Using VASP with rev-vdW-DF2, I determine which of 13 crystals that contain gallium has a minimum direct gap of 1.355 eV, to within 0.100 eV, by calculating one candidate after another. For each candidate the volume per atom is available from earlier calculations and is listed here.

<table>
<tr><th>candidate</th><th>structure</th><th>volume per atom (Å³)</th></tr>
<tr><td>Ga2TeS2</td><td>I4_1md</td><td>25.6</td></tr>
<tr><td>GaH2N</td><td>P3m1</td><td>10.4</td></tr>
<tr><td>Ga2NCl</td><td>Pmn2_1</td><td>17.8</td></tr>
<tr><td>AlGaBN3</td><td>Cmcm</td><td>10.1</td></tr>
<tr><td>GaAsP2Te6</td><td>P2_1</td><td>29.1</td></tr>
<tr><td>Ga4TeSe3</td><td>P-3m1</td><td>26.4</td></tr>
<tr><td>GaAlN2</td><td>P3m1</td><td>10.5</td></tr>
<tr><td>GaB2N3</td><td>C2/m</td><td>10.6</td></tr>
<tr><td>GaBN2</td><td>Aem2</td><td>10.9</td></tr>
<tr><td>Ga8Te2Se3S3</td><td>Cm</td><td>25.3</td></tr>
<tr><td>GaInO2</td><td>Pna2_1</td><td>16.1</td></tr>
<tr><td>GaSBr</td><td>Pmmn</td><td>23.1</td></tr>
<tr><td>GaBN2</td><td>Pmma</td><td>11.9</td></tr>
</table>

Among crystals that contain gallium, a larger volume per atom has mostly gone with a smaller minimum direct gap in earlier results. I let this guide my choice.

My first calculation is for Ga2NCl. It gives 1.682 eV. The last value is too high. I continue with GaSBr, whose volume per atom of 23.1 Å³ is larger, and get 1.405 eV. This crystal is the one I was looking for, so the search ends here.